# Selection of a crystal with a chosen surface energy from films with (010) faces that contain antimony

Candidates from a set of 9 films with (010) faces that contain antimony are calculated in turn, with PBEsol in VASP, until one has a surface energy within 0.010 J/m² of 0.307 J/m².

For each candidate, the mean nearest-neighbour distance is already available from previous calculations.

```
candidate        crystal structure    film  mean nearest-neighbour distance (Å)
TaNbSb2(010)                  Imm2  11.1 Å                                 2.75
Sb2Te3(010)                   Immm   6.3 Å                                 2.85
Al2SbAs(010)                    Cm   7.9 Å                                 2.59
Al2GaSb2As(010)               Imm2  12.7 Å                                 2.53
In2SbAs(010)                    Cm  11.4 Å                                 2.79
GaAlSb2(010)                    Cm   5.5 Å                                 2.84
BiSbTe2S(010)                   Pm  14.7 Å                                 2.73
Ga4Sb3As(010)                   Cm   8.5 Å                                 2.54
ZnSb(010)                     Pbca  11.5 Å                                 2.60
```

Among films with (010) faces that contain antimony, a larger mean nearest-neighbour distance has mostly gone with a lower surface energy in earlier results. The choice of candidates follows this.

TaNbSb2(010) is calculated first and gives a surface energy of 1.938 J/m². The result exceeds the target. The next candidate should have a larger mean nearest-neighbour distance, and Sb2Te3(010), at 2.85 Å, is chosen. It yields 0.243 J/m². By a linear estimate from the last two results, the target corresponds to a mean nearest-neighbour distance near 2.85 Å. GaAlSb2(010), with 2.84 Å, is the closest remaining candidate and gives 0.306 J/m². This crystal fulfils the condition. The search ends after three runs.